Finding the biaxial strain in the (110) plane that sets the volume per atom of AlBN2 (P-4m2)

For AlBN2 (P-4m2), the volume per atom should be 8.23 Å³, within 0.02 Å³. Which biaxial strain in the (110) plane gives this? r2SCAN calculations in VASP are used to find out. The available settings are -2, -1, 0, +1 and +2 %, and no others.

The first run is at 0 %. It gives 8.07 Å³. The value so far is too low. We know that stretching a crystal usually gives it more volume. So the next setting is +2 %. It gives 8.24 Å³.

This is within the tolerance of the target value. We stop here after two runs. By interpolation, the exact value of 8.23 Å³ lies at about +1.88 %.